Find one of 12 crystals of space group P-3m1 whose maximum zone-centre phonon frequency without LO shift is 487 cm⁻¹, within 20 cm⁻¹. You compute the candidates one after another using r2SCAN in VASP. The table below lists the volume per atom of each candidate, taken from earlier calculations.

| candidate | volume per atom (Å³) |
|---|---|
| Ti2CN | 9.9 |
| Sc3C2F | 13.2 |
| Gd2SeO2 | 18.0 |
| Mg2PbN2 | 14.5 |
| Mg3P2 | 19.3 |
| YScN2 | 13.1 |
| Sc2AlN3 | 10.4 |
| MgPb2TeSe2 | 28.1 |
| SrMg2N2 | 14.3 |
| Sc2GaInSe6 | 26.1 |
| Y2O3 | 13.5 |
| Sc2Al3InN6 | 10.0 |

We pick candidates with a simple rule that holds for crystals of space group P-3m1: a larger volume per atom usually comes with a lower maximum zone-centre phonon frequency without LO shift. Sc2AlN3 comes first, with a maximum zone-centre phonon frequency without LO shift of 718 cm⁻¹. To bring the value down, you take Mg3P2, with a larger volume per atom (19.3 Å³), and obtain 346 cm⁻¹. A straight line through the last two results puts the target at a volume per atom of about 15.9 Å³. Of the candidates left, Mg2PbN2 comes nearest with 14.5 Å³, and it gives 476 cm⁻¹. The value is close enough to 487 cm⁻¹, so this crystal is the answer.